## Picking one of the crystals that contain arsenic by its band gap

We search 10 crystals that contain arsenic for a band gap of 1.449 eV. The tolerance is 0.040 eV. Candidates are calculated one at a time with SCAN in GPAW. The geometries come from an earlier relaxation with r2SCAN.

We already know the mean atomic mass of every candidate. It is listed below:

\begin{tabular}{lrr}
\hline
candidate & structure & mean atomic mass (u) \\
\hline
Al4In2SbAs3P2 & Cm & 62.17 \\
AlAs & zinc blende & 50.95 \\
Al8As5P3 & Amm2 & 42.71 \\
AlInAs2 & R3m & 72.91 \\
Al6AsP5 & C222 & 32.64 \\
Al3SbAsP & Cm & 51.43 \\
Ga3AsP2O12 & C2 & 29.89 \\
Al2GaAs3 & P3m1 & 58.08 \\
CsMg4AsN2 & P4/mmm & 41.63 \\
Al5AsP4 & Cm & 33.37 \\
\hline
\end{tabular}

Earlier results for crystals that contain arsenic show a trend. Those with a higher mean atomic mass mostly have a smaller band gap. We use this to guide the choice. Starting with Ga3AsP2O12, we obtain 4.603 eV. The last result is too high. So the next candidate has a higher mean atomic mass: AlInAs2, at 72.91 u. It gives 0.890 eV. Linear estimate from the last two results: mean atomic mass about 66.43 u. Closest remaining candidate Al4In2SbAs3P2 (62.17 u) gives 1.142 eV. The linear estimate from the last two results is a mean atomic mass of about 49.09 u. Among the remaining candidates, AlAs is nearest, with 50.95 u. The result is 1.750 eV. Drawing a straight line through the last two results gives about 56.50 u for the mean atomic mass. Of those left, Al2GaAs3 (58.08 u) is nearest: 1.467 eV. This crystal is the one sought. The search took five runs.